**How to pick, from crystals that contain chromium, a crystal with a given formation energy**

In this example we have 13 crystals that contain chromium and want to find one whose formation energy is -0.34 eV/atom, within 0.07 eV/atom. The formation energy is calculated for one candidate at a time, using r2SCAN in VASP. Earlier calculations have already provided the mean nearest-neighbour distance for every candidate, as shown in the table below.

| candidate | mean nearest-neighbour distance (Å) |
|---|---|
| NbCr2 (cubic Laves) | 2.58 |
| CrWO6 (Imma) | 1.74 |
| TiCr3Mo4N8 (P3m1) | 2.09 |
| Nb2CrCN2 (P-3m1) | 2.14 |
| ZrHfCrN3 (P3m1) | 2.18 |
| HfTi4CrN6 (P3m1) | 2.13 |
| CrTe (NiAs type) | 2.88 |
| CrW2MoN4 (P3m1) | 2.12 |
| Cr3MoSi4 (R3) | 2.33 |
| CrW2MoO12 (I4/mmm) | 1.84 |
| ZnCr4CoO8 (F-43m) | 1.98 |
| CrHO2 (Pnma) | 1.39 |
| TiCr3N2 (Imm2) | 1.98 |

Earlier results for crystals that contain chromium show that those with a larger mean nearest-neighbour distance mostly have a higher formation energy as well, and we can use this to guide our choice.

To get started, we calculate TiCr3N2 and obtain -0.49 eV/atom. To bring the value up toward the target, we pick a crystal with a larger mean nearest-neighbour distance, namely TiCr3Mo4N8 with 2.09 Å. It yields -0.64 eV/atom. The rule of thumb did not work for TiCr3Mo4N8, whose result lies further from the target. The mean nearest-neighbour distance is evidently not the whole story, and we keep searching. To bring the value up toward the target, we pick a crystal with a larger mean nearest-neighbour distance, namely ZrHfCrN3 with 2.18 Å. It yields -1.57 eV/atom. Contrary to the rule, ZrHfCrN3 takes us further from the target. Clearly the mean nearest-neighbour distance alone does not decide the outcome, so we carry on. Since the result is too low, the next candidate should have a larger mean nearest-neighbour distance. CrTe, at 2.88 Å, gives -0.39 eV/atom. Since this result falls within the tolerance, we have found the crystal that matches -0.34 eV/atom, after four runs.